Finding the strain along [001] under uniaxial stress that gives GaAlN2 (P-4m2) the wanted minimum optical phonon frequency

At which strain along [001] under uniaxial stress does GaAlN2 (P-4m2) have a minimum optical phonon frequency of 251.2 cm⁻¹? We accept a deviation of 0.7 cm⁻¹. The calculations use PBE in VASP 6.6.1. The available settings are -3, -1.5, 0, +1.5 and +3 %. No other values can be used.

We start at -1.5 %. The result is 253.3 cm⁻¹. Too high. With only one run, the direction is unknown. So we try +1.5 % next and get 246.4 cm⁻¹. We draw a straight line through the last two results. It meets the target at about -0.6 %. We run at 0 %, the closest setting we have, and get 249.9 cm⁻¹. The closest result is 249.9 cm⁻¹, from 0 %. It is still outside the tolerance. The target 251.2 cm⁻¹ lies between the results for the neighbours -1.5 % and 0 %. A straight line between these results crosses the target at about -0.6 %.

For reference, the table below lists the runs in the order in which they were carried out.

```
strain (%)	min. optical phonon at Γ (cm⁻¹)
-1.5	253.3
1.5	246.4
0	249.9
```